This section looks for the biaxial strain in the (010) plane at which the density of Ti3GeO8 (Cmmm) is 4.652 g/cm³, within 0.020 g/cm³. All runs use PBE in Quantum ESPRESSO. Calculations can be carried out only at the following settings: -2.4, -1.2, 0, +1.2 and +2.4 %.

At 0 %, the first run gives 4.555 g/cm³. It is known that stretching a crystal usually lowers its density. With the current value too low, the search moves to −1.2 %, and the run returns 4.647 g/cm³. This is within the tolerance of the target, and the search ends.